# Finding the biaxial strain in the (0001) plane that gives ZrHfTiN3 (P3m1) a chosen volume per atom

Our target is a volume per atom of 10.727 Å³ for ZrHfTiN3 (P3m1), within 0.020 Å³. We vary the biaxial strain in the (0001) plane and calculate each setting with PBEsol in SIESTA. Runs are available at -1.6, -0.8, 0, +0.8 and +1.6 % and at no other setting, so the answer must be one of these.

Our first setting is 0 %. It gives 10.929 Å³. So far the result is too high. We know that stretching a crystal usually gives it more volume. This points us to -0.8 %, and the run there gives 10.823 Å³.

The last two runs, joined by a straight line, put the target at about -1.52 %. We take -1.6 % as the nearest setting and find 10.718 Å³. That value lies close enough to the target, 10.727 Å³, and we stop after three runs.